### Finding the biaxial strain in the (0001) plane that gives Si6SnC7 (R3m) a target in-plane stress

The question is at which biaxial strain in the (0001) plane the in-plane stress of Si6SnC7 (R3m) reaches -11.68 GPa, within 1.00 GPa. I answered it with PBEsol calculations in VASP 6.6.1. The settings available are -2, -1, +1 and +2 %. No other values can be run.

The run at +1 % is the starting point, and it yields 5.06 GPa. The value so far is too high. Since more stretching needs more tensile stress, the next setting to try is -1 %, and that gives -5.51 GPa. A linear estimate from the last two runs says about -2.2 %. So the next run is at -2 %, the nearest available, giving -11.49 GPa. That meets the target within the tolerance, and the search ends here.

Below is a summary of every calculation mentioned above, listed in the order it was done.

```
strain (%)  in-plane stress (GPa)
1                            5.06
-1                          -5.51
-2                         -11.49
```